This section looks for the biaxial strain in the (110) plane at which Ba2ZrTiO6 (P4mm) has a density of 6.428 g/cm³. A deviation of 0.010 g/cm³ is allowed. The calculations use PET-OMAD-S in UPET. Results can be computed for -3, -2, -1 and 0 %, but not for any other setting.

I started at 0 %. This gives 6.166 g/cm³.

So far the result is too low. Since stretching a crystal usually lowers its density, the next setting should be -1 %. The run with -1 % gives 6.253 g/cm³.

A straight line through the last two runs reaches the target at about -3.0 %. The nearest available setting is -3 %. It gives 6.429 g/cm³.

The target of 6.428 g/cm³ is met within the tolerance. The search took three runs.